# Finding the biaxial strain in the (110) plane at which Cu2ZnSnS4 (I-4) reaches a chosen minimum direct gap

Using VASP with r2SCAN, several runs were made to find the biaxial strain in the (110) plane at which Cu2ZnSnS4 (I-4) has a minimum direct gap of 0.43 eV, allowing a difference of 0.01 eV. No settings other than 0, +0.8, +1.6 and +2.4 % can be used in the calculations.

A first run is made at 0 %, and it gives 0.51 eV. Since the first result was too high and it came from the setting at the very end of the range, the search had to move in the only direction left. This led to +0.8 %, which gave 0.48 eV.

A straight line through the last two runs reaches the target at about +2.13 %. The nearest setting available is +2.4 %, which gives 0.39 eV. Drawing a straight line through the last two results puts the target at about +1.69 %. The closest available setting is +1.6 %, and there the value is 0.45 eV. The search ends without a match. The results for +1.6 % and +2.4 % bracket the target of 0.43 eV, but both are outside the tolerance, and there is no setting between them. The nearest result is 0.45 eV, from +1.6 %. Drawing a straight line between the two results gives an estimate of about +1.87 % for the target.

The following table gathers every run from this section, listed in the order they were made.

```
strain (%)  minimum direct gap (eV)
0                              0.51
0.8                            0.48
2.4                            0.39
1.6                            0.45
```